## Shear strain between [11-20] and [1-100] as a means of setting the mean nearest-neighbour distance of SnS2 (CdI2 type)

The following runs, performed with r2SCAN+D3(BJ) in GPAW 26.7.0, seek the shear strain between [11-20] and [1-100] that brings the mean nearest-neighbour distance of SnS2 (CdI2 type) to 2.537 Å, with a tolerance of 0.002 Å. Calculations are available only at the following settings: 0, +1.5, +3 and +4.5 %.

The initial setting is 0 %, and the corresponding result is 2.568 Å.

At the extreme setting used first, the value was too high. This leaves only the settings on one side to be tried. The run at +3 % gives 2.547 Å.

From the last two runs, a linear estimate puts the target at about +4.4 %. Of the settings available, +4.5 % lies closest, and there the result is 2.536 Å.

With this result inside the tolerance, the search is complete after three runs.